To find the biaxial strain in the (0001) plane that brings the density of HfSnSe4 (P-3m1) to 6.66 g/cm³ (within 0.01 g/cm³), I ran a series of r2SCAN+rVV10 calculations in VASP 6.6.1. I can only run the calculations at -1, 0, +1 and +2 %, so the answer has to come from one of those settings.

I started at 0 % and got 6.57 g/cm³.

The current value is too low. I went to -1 % because stretching a crystal usually lowers its density, and that run returned 6.66 g/cm³. That is within the tolerance, so I stopped there.